Screening crystals of four elements for a given band gap

I looked for a crystal among 11 crystals of four elements with a band gap of 0.52 eV, within 0.10 eV, calculating the band gap for one candidate at a time with HSE06 in VASP 6.6.1. The structures used here are those obtained from an earlier relaxation with PBEsol. The mean atomic mass of each candidate is already known and is listed in the following table.

```
candidate           mean atomic mass (u)
ZnAg2SnS4 (Ama2)                    66.0
LuScAl2O6 (R3)                      37.0
Sc2PdPtSb2 (P-4m2)                 105.8
Ga3BP2N2 (Pm)                       38.7
Al4GaSb2P3 (R3m)                    51.4
YSc2In3N6 (C2)                      50.6
GaIn2As2P (P3m1)                    80.0
YScAl2N4 (Pm)                       30.5
LiAgSe3C (Cc)                       60.6
Ba2TaAsO6 (Pmm2)                    62.7
ScInPN (R3m)                        51.2
```

To choose among the candidates, I relied on earlier results for crystals of four elements: in these, the band gap is mostly smaller where the mean atomic mass is higher.

The first candidate is GaIn2As2P, whose band gap comes out as 0.71 eV.

Since the result exceeds the target, the next candidate has a higher mean atomic mass. I took Sc2PdPtSb2 (105.8 u) and obtained 0.53 eV.

With this result, the crystal meets the target value 0.52 eV, and no further candidates were needed.